We want to find, among 15 crystals that contain gallium, one whose band gap is 0.929 eV to within 0.100 eV. Each candidate is calculated in turn with PBE in CP2K. We begin from the formation energy of each candidate, known from earlier calculations and shown in the table below.

| candidate | formation energy (eV/atom) |
|---|---|
| Zr3Ga2 (P4/mbm) | -0.5561 |
| Y4GaN5 (R3m) | -1.2327 |
| GaTlSeS (P4/mmm) | -0.2585 |
| Ga2InBAs4 (P3m1) | -0.0133 |
| Zr2HfGa (Heusler) | -0.1446 |
| GaAlP2 (F-43m) | -0.5715 |
| CaAl2Ga2O7 (P-1) | -2.5186 |
| ScAlGaN3 (P3m1) | -0.9954 |
| LuGa3O6 (Cm) | -2.1955 |
| Lu3GaO6 (R3) | -3.0346 |
| AlGa4P4N (Cm) | -0.3975 |
| GaHgSe2 (I-42m) | -0.2505 |
| Ga3Pt3BC (Amm2) | 0.3571 |
| ScAlGa4N6 (Cm) | -0.8224 |
| AlGaB2P4 (Pmm2) | 0.2775 |

Earlier results help here. Among crystals that contain gallium, those whose formation energy is higher mostly have a band gap that is smaller, and this guides the choice.

1. Starting with Zr3Ga2, we obtain 0.000 eV.
2. The result is too low. Following the rule of thumb, we pick Y4GaN5, which has a lower formation energy of -1.2327 eV/atom, and obtain 0.898 eV.

The result agrees with 0.929 eV within the tolerance, so this is the crystal that was sought.